The biaxial strain in the (001) plane is varied until the volume per atom of Li2MnF4 (Cmmm) comes to 11.08 Å³, within 0.03 Å³. The runs use PBEsol in VASP 6.6.1. A run can be set up at -2, -1, 0, +1 and +2 %, but not at any other setting.

At 0 %, the first value is 11.18 Å³. So far the result is too high. It is known that stretching a crystal usually gives it more volume. This points to −1 % as the next setting, which gives 11.06 Å³. This is within the tolerance, and the search ends after two runs.